Selection of a crystal by formation energy from crystals of space group Fm-3m

Which of 8 crystals of space group Fm-3m has a formation energy of -2.9031 eV/atom, within 0.0400 eV/atom? To answer this, rMS-RPBEl calculations in VASP were run for one candidate at a time.

Earlier calculations had already given the mean nearest-neighbour distance for every candidate. These values are shown in the table.

| candidate | mean nearest-neighbour distance (Å) |
|---|---|
| Ba2HfTaO6 | 2.23 |
| Ba2ZrTaO6 | 2.23 |
| Ba2TiTaO6 | 2.20 |
| Ba2BiAsO6 | 2.16 |
| Sr2ScRuO6 | 2.15 |
| Ba2BiPO6 | 2.05 |
| Ba2ScRuO6 | 2.18 |
| Ca2ScRuO6 | 2.13 |

For crystals of space group Fm-3m, earlier results indicated that the formation energy was mostly lower when the mean nearest-neighbour distance was larger. Candidates were picked on that basis.

Candidate 1, Ba2BiAsO6, gave a formation energy of -1.7957 eV/atom.

Above target, so the search moved to a larger mean nearest-neighbour distance: Ba2ZrTaO6 (2.23 Å) gave -2.9411 eV/atom.

This crystal met the target, so the search stopped here.